There are 13 crystals that contain oxygen to choose from, and the one wanted has a density of 10.115 g/cm³, to within 0.200 g/cm³. Its density is found by calculations with rVV10 in VASP, done for one candidate after another.

The table below lists the known mean atomic mass for each of the candidates.

| candidate | structure | mean atomic mass (u) |
|---|---|---|
| TiSnPb2O6 | P4mm | 67.7 |
| GeSnO2 | Pmn2_1 | 55.8 |
| CdSnO2 | P4/nmm | 65.8 |
| ZnCuO2 | P4mm | 40.2 |
| Al2GaInO6 | R3 | 33.5 |
| Sc2Ge2O5 | P-3m1 | 35.0 |
| TeO2 | Aea2 | 53.2 |
| FeH2O2 | P-3m1 | 18.0 |
| HfAl2PbO6 | I-42m | 53.6 |
| HfO2 | P4_2/nmc | 70.2 |
| SnO | rock salt | 67.4 |
| Sc2GaInO6 | R3 | 37.0 |
| CaMoGeO6 | P312 | 33.9 |

Earlier results for crystals that contain oxygen show that those with a higher mean atomic mass mostly also have a higher density. This was used to guide the choice of candidates.

The first candidate is GeSnO2, and its density comes out as 4.975 g/cm³.

The value is too low. The next choice is therefore HfO2, which has a higher mean atomic mass of 70.2 u, and its result is 10.243 g/cm³.

Since this lies within the tolerance, this crystal is the one being searched for.